Biaxial strain in the (001) plane and the minimum direct gap of Sc2AlInN4 (P2/m)

The biaxial strain in the (001) plane is sought at which the minimum direct gap of Sc2AlInN4 (P2/m) comes to 2.70 eV, to within 0.01 eV. Runs use HSE06 with VASP. The geometries were relaxed with LDA prior to these calculations. Calculations are available only at -1.5, -1, -0.5 and 0 %.

At 0 %, the starting point, the result is 2.72 eV. A value above the target at the end of the range leaves only one direction open. The run with -0.5 % comes next and gives 2.69 eV. This satisfies the tolerance. No more settings are tried. Interpolating between runs gives about -0.333 % for exactly 2.70 eV.